For TiWAs2 (Imm2), the aim is to locate the biaxial strain in the (010) plane at which the volume per atom equals 16.54 Å³ within 0.02 Å³. The runs below were done with PET-OMat-S in UPET 0.3.1. Calculations for this entry are available only at -1, -0.5, 0, +0.5 and +1 %.

Starting at +1 %, the calculation gives 16.81 Å³. Given that stretching a crystal usually gives it more volume, a result that is too high calls for a move toward +0.5 %. The run there gives 16.72 Å³.

A linear estimate from the last two results puts the target near -0.50 %, so the next run is at -0.5 %, the closest setting available, and gives 16.55 Å³. With this the result falls inside the tolerance, so no further runs are needed.